**Which strain along [0001] under uniaxial stress gives the minimum direct gap we want for InGaZnO4 (R3m)**

The question for this entry: at which strain along [0001] under uniaxial stress does the minimum direct gap of InGaZnO4 (R3m) reach 2.00 eV, within 0.01 eV? We answer it with LAK calculations in VASP. Keep in mind that the geometries were taken from a PBEsol relaxation done beforehand. The setup allows runs at -3.6, -2.4, -1.2 and 0 % and at nothing in between.

Starting point: 0 %, which gives 1.95 eV. Because the first run already used an extreme setting and its value was too low, the search can only move in one direction. We tried −2.4 % next, which gives 2.04 eV. The linear estimate from the two latest results is about −1.3 %. At −1.2 %, the nearest available setting, the result is 2.00 eV. This is within the tolerance, and the search is complete after three runs.

For reference, here are all the runs from this entry, in the order they were done.

| strain (%) | minimum direct gap (eV) |
|---|---|
| 0 | 1.95 |
| −2.4 | 2.04 |
| −1.2 | 2.00 |